The aim was to find which of 10 crystals of space group Pm-3 had a maximum zone-centre phonon frequency without LO shift of 297.9 cm⁻¹, within 7.0 cm⁻¹. The maximum zone-centre phonon frequency without LO shift was calculated for one candidate at a time with PET-MAD-S 1.6 in UPET 0.3.1.

The table below lists the volume per atom of the candidates, taken from earlier calculations.

\begin{tabular}{lr}
\hline
candidate & volume per atom (Å³) \\
\hline
AlMo6Ge & 15.129 \\
Nb6BiSb & 18.866 \\
Nb6AlIn & 18.181 \\
Ti7Ir & 16.426 \\
Lu6CdAu & 24.711 \\
Nb7Mo & 17.962 \\
AlMo6Sn & 15.896 \\
Lu6InAu & 24.750 \\
Ta7Ir & 17.462 \\
Al7Mo & 15.697 \\
\hline
\end{tabular}

Among crystals of space group Pm-3, a larger volume per atom mostly went with a lower maximum zone-centre phonon frequency without LO shift in earlier results, and the search made use of this.

First, AlMo6Ge was calculated, giving 337.3 cm⁻¹. Since the value was too high, Ti7Ir was calculated next, as its volume per atom of 16.426 Å³ was larger. The result was 313.7 cm⁻¹. A linear estimate from the last two results placed the target near a volume per atom of 17.294 Å³. The closest remaining candidate was Ta7Ir, at 17.462 Å³, which gave 225.5 cm⁻¹. The search closed without a result. From the values obtained and the rule that guided the choice of candidates, the volume per atom sought lay between 16.426 Å³ and 17.462 Å³. Of the candidates still untried, none fell between these limits. Among the crystals computed, Ti7Ir was closest, at 313.7 cm⁻¹.